Which of 10 crystals that contain tantalum has a formation energy of -1.52 eV/atom, within 0.06 eV/atom? The formation energy is calculated for one candidate at a time with PBEsol in VASP. Earlier calculations give the following volumes per atom for the candidates.

```
candidate   structure  volume per atom (Å³)
TaMnSi          P-62m                 13.33
HfTaN2             C2                 10.90
TaAlPt2        P4/mmm                 15.06
NaLiTa2Se6       Cmmm                 22.77
TaWGe4         P4/mmm                 15.38
Ta2VMn3Sn2       Amm2                 15.49
Zr2TaC3        I4/mmm                 12.08
Li2TiTa          Pmm2                 16.72
TaAu3S4         P-43m                 25.17
Hf2TaCN2           Pm                 11.25
```

In earlier results for crystals that contain tantalum, those with a larger volume per atom mostly showed a higher formation energy. Candidates are chosen with this in mind.

The first calculation, of Zr2TaC3, yields -0.86 eV/atom. The value is too high. HfTaN2 is calculated next, because its volume per atom of 10.90 Å³ is smaller. The result is -1.54 eV/atom. This crystal meets the criterion, and the search concludes after two runs.